### Searching crystals that contain molybdenum for a chosen volume per atom

We want to find, among 12 crystals that contain molybdenum, a crystal whose volume per atom is 18.1 Å³, allowing 0.4 Å³. The volume per atom is calculated for one candidate after another with PBE+D3(BJ) in VASP 6.6.1.

Each candidate's mean atomic mass is known in advance. Here they are.

| candidate | structure | mean atomic mass (u) |
|---|---|---|
| MoS2 | C2/m | 53.4 |
| MoSi2 | P6_222 | 50.7 |
| MoS2 | CdI2 type | 53.4 |
| MoS2 | R-3m | 53.4 |
| MoN2 | R3m | 41.3 |
| MoSe2 | P6_3/mmc | 84.6 |
| Mo3Sb7 | Im-3m | 114.0 |
| MoS2 | P3m1 | 53.4 |
| MoTe2 | CdI2 type | 117.0 |
| MoTe2 | P-1 | 117.0 |
| MoS2 | P1 | 53.4 |
| MoTe2 | P1 | 117.0 |

For crystals that contain molybdenum, earlier results suggest that where the mean atomic mass is higher, the volume per atom is mostly larger as well. That points us toward the next candidate.

First we calculate MoTe2 (CdI2 type) and obtain 24.4 Å³. We are above the target, so we move to a lower mean atomic mass and take MoSe2 (84.6 u). The result is 19.7 Å³. Too high. The next candidate, MoS2 (C2/m), has a lower mean atomic mass of 53.4 u and gives 18.3 Å³. So this is the crystal in question, and no further candidates need to be checked.